Search of crystals of three elements for a set value of Young's modulus

A Young's modulus of 148.2 GPa, to within 10.0 GPa, is sought among 12 crystals of three elements. Each candidate in turn is calculated with MACE-MPA-0 in MACE 0.3.16. Previous calculations give the mean nearest-neighbour distance for each of the candidates. These values are set out in the table that follows.

```
candidate  structure  mean nearest-neighbour distance (Å)
RbGaTe2     P6_3/mmc                                 3.08
Al2CoNi         Cmcm                                 2.48
Si22SnC           P1                                 2.28
MnAl2B6         C2/m                                 1.90
MgCdS2         I-42d                                 2.49
Na4ClF3        Pm-3m                                 2.55
ThLaZn4         Pmmm                                 2.85
Ta3Nb4P7        C2/m                                 2.47
FeMoB2        Pmc2_1                                 1.98
Al6Ni3Ag       P-3m1                                 2.49
LaTaO4          P2/c                                 2.02
Si8SnC           R3m                                 2.26
```

Previous work on crystals of three elements shows that a larger mean nearest-neighbour distance usually goes with a lower Young's modulus. Within crystals of three elements, this serves as a guide when choosing which candidate to calculate.

1. First, ThLaZn4 is calculated, giving a Young's modulus of 72.6 GPa.
2. The value is too low. A crystal with a smaller mean nearest-neighbour distance is taken next, MgCdS2 (2.49 Å), and gives 44.7 GPa.
3. The value for MgCdS2 departs from the target, contrary to expectation from its mean nearest-neighbour distance. Other factors play a part, and the search proceeds. Since the result falls short of the target, LaTaO4 is chosen next for its smaller mean nearest-neighbour distance of 2.02 Å. Its value is 151.3 GPa.

The crystal sought has therefore been found, after three runs.